Finding the pressure that gives MnCo3Ni (R3m) a chosen lattice parameter c

Task: find the pressure that brings the lattice parameter c of MnCo3Ni (R3m) to 30.000 Å. The result may deviate by 0.030 Å. We compute with PET-OMat-S in UPET. The available settings are 0, 2, 4 and 6 GPa. No others can be used.

The search begins at 6 GPa. This gives 29.840 Å. The value so far is too low. We know that pressure usually shortens the lattice parameters. The next setting is therefore 2 GPa. It gives 30.347 Å. A straight line through the last two runs reaches the target at about 4.7 GPa. The nearest available setting is 4 GPa. It gives 30.012 Å. This is close enough. The search is complete after three runs.